**Selecting from crystals that contain oxygen by target bulk modulus**

Among 14 crystals that contain oxygen, the task is to find a crystal whose bulk modulus is 226.4 GPa to within 7.0 GPa. The bulk modulus is calculated with LDA, in CP2K 2026.2, candidate by candidate.

The volume per atom of each candidate, from earlier calculations, is listed below.

| candidate | structure | volume per atom (Å³) |
|---|---|---|
| CaPbO3 | R-3 | 13.766 |
| ZnO | P4_2/mnm | 12.043 |
| BPO4 | I-4 | 10.140 |
| Zn3CdO4 | P-4m2 | 12.456 |
| CuO | rock salt | 8.925 |
| YCuO2 | P6_3/mmc | 14.669 |
| SnO2 | Pa-3 | 10.773 |
| PbTiO3 | cubic perovskite | 11.714 |
| SnSiO4 | F-43m | 21.535 |
| PbTiO3 | P4mm | 12.123 |
| Cs2CdSeSO6 | R3m | 17.257 |
| LaYI2O2 | Imma | 23.835 |
| MgZnO2 | R-3m | 9.370 |
| Ca4Sb2O | I4/mmm | 24.057 |

Among crystals that contain oxygen, a larger volume per atom has mostly gone with a lower bulk modulus in earlier results. The choice follows this.

The first candidate is Zn3CdO4, with a bulk modulus of 146.2 GPa. The result falls short, so a smaller volume per atom is tried: CuO, at 8.925 Å³, gives 224.9 GPa. The search ends with this crystal, which meets the target after two runs.